# Search for a specific surface energy among films that contain aluminium

To find a surface energy of 1.14 J/m², within 0.06 J/m², among 13 films that contain aluminium, I ran PET-OMat-S+D3(BJ) calculations in UPET 0.3.1 for one candidate after another.

Earlier calculations provide the mean nearest-neighbour distance for every candidate, as shown in the following table.

```
candidate           crystal structure    film  mean nearest-neighbour distance (Å)
AlTlAsP(11-20)                   P3m1   4.1 Å                                2.419
AlGa2In2P5(11-20)                 R3m   6.0 Å                                2.401
Al2GaAsP2(11-20)                 P3m1   5.9 Å                                2.360
Al6SbAs3P2(010)                    Cm   6.1 Å                                2.390
Al2InP3(100)                    I-4m2   5.9 Å                                2.388
Al5P4N(100)                      Imm2   3.7 Å                                2.110
GaAlSb2(11-20)                    R3m   4.4 Å                                2.633
GaAlP2(100)                     P-4m2   9.6 Å                                2.342
AlGaInSb3(010)                   Imm2   6.7 Å                                2.711
ScAlIn2N4(010)                     Cm   8.6 Å                                1.976
Y3AlN4(11-20)                    R-3m   6.7 Å                                2.097
AlIn4Sb3As2(11-20)                R3m   6.8 Å                                2.682
Sc2AlN3(001)                     Immm  18.5 Å                                2.095
```

Among films that contain aluminium, a larger mean nearest-neighbour distance has generally gone together with a lower surface energy in earlier results. The selection here is guided accordingly.

The calculation for AlGaInSb3(010), the first candidate, gives 0.65 J/m². That is too low, so the next candidate should have a smaller mean nearest-neighbour distance: GaAlSb2(11-20), at 2.633 Å. It gave 0.62 J/m². This result for GaAlSb2(11-20) runs against the expected trend, so the mean nearest-neighbour distance cannot be relied on entirely. Since the result is below the target, I chose a crystal with a smaller mean nearest-neighbour distance, namely AlTlAsP(11-20) (2.419 Å), which gave 0.55 J/m². The result for AlTlAsP(11-20) moved away from the target, against the rule of thumb, so the mean nearest-neighbour distance is evidently not all that counts. Since the result is below the target, I chose a crystal with a smaller mean nearest-neighbour distance, namely GaAlP2(100) (2.342 Å), which gave 1.10 J/m². With this result, the crystal sought has been found, after four runs.